## Searching over the biaxial strain in the (001) plane for a target minimum direct gap in ZrO2 (P4_2/nmc)

Using GPAW with HSE06@PBE, we search for the biaxial strain in the (001) plane at which the minimum direct gap of ZrO2 (P4_2/nmc) equals 6.30 eV within 0.03 eV. Structural relaxation was done beforehand, with PBEsol. Calculations are possible at -2.4, -1.2, 0, +1.2 and +2.4 %, but not at any setting in between.

The first calculation is made at 0 % and gives 6.19 eV. This lies below the target, and one point alone does not tell us which way to move. At +1.2 % we obtain 5.95 eV. Moving this way made things worse, so the next run is at −1.2 %, on the opposite side. It gives 6.28 eV. The target of 6.30 eV is met within the tolerance, and the search ends here.

For reference, all of the runs are collected in the following table in the order they were made.

```json
[
  {"strain (%)": 0, "minimum direct gap (eV)": 6.19},
  {"strain (%)": 1.2, "minimum direct gap (eV)": 5.95},
  {"strain (%)": -1.2, "minimum direct gap (eV)": 6.28}
]
```